Among 12 films that contain indium, we seek one with an electron affinity of 4.4 eV within 0.1 eV. The electron affinity is calculated for one candidate at a time with HSE06 in VASP. The crystal structures were relaxed beforehand with PBEsol. For each candidate, the band gap has been determined in earlier calculations. These values are collected below.

```
candidate,crystal structure,film,band gap (eV)
AlInCu2O4(11-20),P-3m1,7.7 Å,1.5
Ga2InSb3(100),Imm2,8.8 Å,1.3
InN(10-10),wurtzite,6.1 Å,1.4
In3SbAs2(110),–,"13 Å, Sb at the surface",1.0
In2CuPS2(100),I-4m2,4.0 Å,1.9
InTe(110),C2/m,16.6 Å,0.5
GaIn4As4P(100),I-4m2,6.3 Å,0.9
Ga2InCuO4(11-20),P-6m2,4.5 Å,0.9
InSb(11-20),wurtzite,9.2 Å,1.6
InAlSb2(11-20),R3m,4.5 Å,1.9
Ga4InAs5(100),I-4,4.6 Å,1.0
In2CS(11-20),P3m1,7.6 Å,1.2
```

For films that contain indium, prior data suggest that the band gap and the electron affinity move in opposite directions: a larger band gap mostly coincides with a smaller electron affinity. This relation is used to guide the search. The initial candidate, Ga4InAs5(100), returns an electron affinity of 4.0 eV. The value lies below the target. The next candidate, InTe(110), has a smaller band gap of 0.5 eV and gives 4.9 eV. With the result too high, GaIn4As4P(100) is selected for its larger band gap (0.9 eV). Its calculated value is 4.4 eV. Accordingly, this is the crystal in question, and the search ends here.